We want the band gap of SnS2 (P6_3mc) to come to 1.591 eV, within 0.020 eV, and ask which number of layers achieves this. The answer comes from PBE+D3 calculations in GPAW. The atomic positions and cell shapes come from an earlier relaxation with PBE+D3(BJ). Only the settings 1, 2, 3 and 4 layers are open to calculation, and no values in between can be tried.

Starting at 3 layers, we find 1.348 eV.

The value is too low, but from one run we cannot tell the direction. So we try 1 layer, which gives 1.581 eV. The search is finished, since this value is close enough to 1.591 eV. It took two runs.